Here the task is to find, among 10 selenium interstitials, a crystal whose defect formation energy is 1.53 eV, with a tolerance of 0.06 eV. Each candidate is calculated separately with PET-MAD-S 1.6+D3(BJ), running UPET. The table below lists the maximum shift of a host atom of every candidate, taken from earlier calculations.

```json
[
  {"candidate": "HfSnSe2S2", "crystal structure": "P2/m", "defect": "Se interstitial, cell of 25 atoms", "max. shift of a host atom (Å)": 1.31},
  {"candidate": "Zn4TeSe2S", "crystal structure": "P3m1", "defect": "Se interstitial, cell of 33 atoms", "max. shift of a host atom (Å)": 1.06},
  {"candidate": "Sn2SeS3", "crystal structure": "Ima2", "defect": "Se interstitial, cell of 25 atoms", "max. shift of a host atom (Å)": 1.29},
  {"candidate": "Al4SeS3", "crystal structure": "P3m1", "defect": "Se interstitial, cell of 33 atoms", "max. shift of a host atom (Å)": 0.86},
  {"candidate": "K2Se", "crystal structure": "antifluorite", "defect": "Se interstitial, cell of 25 atoms", "max. shift of a host atom (Å)": 0.45},
  {"candidate": "BaCu2Se2", "crystal structure": "I4/mmm", "defect": "Se interstitial, cell of 26 atoms", "max. shift of a host atom (Å)": 1.30},
  {"candidate": "BiSeI", "crystal structure": "Pnma", "defect": "Se interstitial, cell of 25 atoms", "max. shift of a host atom (Å)": 0.74},
  {"candidate": "Zn2TeSe", "crystal structure": "P3m1", "defect": "Se interstitial, cell of 37 atoms", "max. shift of a host atom (Å)": 1.28},
  {"candidate": "NaCuSe", "crystal structure": "Cmme", "defect": "Se interstitial, +0.8% biaxial strain in the (110) plane, cell of 25 atoms", "max. shift of a host atom (Å)": 0.94},
  {"candidate": "ScCu3Se3", "crystal structure": "R-3", "defect": "Se interstitial, cell of 29 atoms", "max. shift of a host atom (Å)": 1.30}
]
```

For selenium interstitials, I know from earlier results that the defect formation energy mostly rises with the maximum shift of a host atom. Where I need a higher defect formation energy, I pick a candidate whose maximum shift of a host atom is larger.

The first candidate is the Se interstitial in BaCu2Se2. It gives 1.77 eV. Too high, then. I move to the Se interstitial in Zn2TeSe, whose maximum shift of a host atom is smaller at 1.28 Å, and get 1.54 eV. That is within the tolerance, so this is the crystal I was looking for.